Which of 13 crystals that contain tin has a volume per atom of 28.641 Å³, within 0.600 Å³? We calculate the volume per atom for one candidate at a time with r2SCAN in the unnamed plane-wave code.

The candidates and their known mean atomic mass are as follows.

```
candidate      structure  mean atomic mass (u)
Si2SnPbAs2P2          Cm                    74
SiSn                 R3m                    73
SiGe2SnC4     I2_12_12_1                    43
Ba2TiSnO6           P4mm                    54
Al7Sn             P4/mmm                    38
Zr2NiPdSn2         P-4m2                    97
Hf2TiSnO8             P2                    54
Sn4Se3S             Pmmm                    93
Si2GeSnO8             C2                    31
SiGe2SnO8           C2/m                    35
TiSnPb2O6            R3m                    68
Sn2Pb3Se5           R-3m                   125
TiSnPb2O6         P4/mmm                    68
```

Among crystals that contain tin, earlier results indicate that the mean atomic mass and the volume per atom tend to rise together. This is used to guide the choice. The first candidate is TiSnPb2O6 (R3m), with a volume per atom of 13.062 Å³. That is too low, so we turn to a crystal with a higher mean atomic mass: Sn2Pb3Se5, whose mean atomic mass is 125 u. It gives 28.591 Å³. This is the crystal we were looking for, so the search stops here.